For BN (wurtzite), the Poisson's ratio is to be brought to 0.1356, within 0.0007, by choice of pressure. Each run is a calculation with PBEsol in Quantum ESPRESSO 7.5. Admissible settings: 0, 2.5, 5, 7.5 and 10 GPa. No intermediate values can be computed.

The search begins at 0 GPa, where the value is 0.1225. The first run, made at the end of the available range, gave too low a value. This leaves the settings on one side only. Of these, 2.5 GPa is next, and it yields 0.1260. From the last two runs, a straight line puts the target near 9.4 GPa. Taking the closest setting, 10 GPa, gives 0.1359. The tolerance is met, so no further run is needed.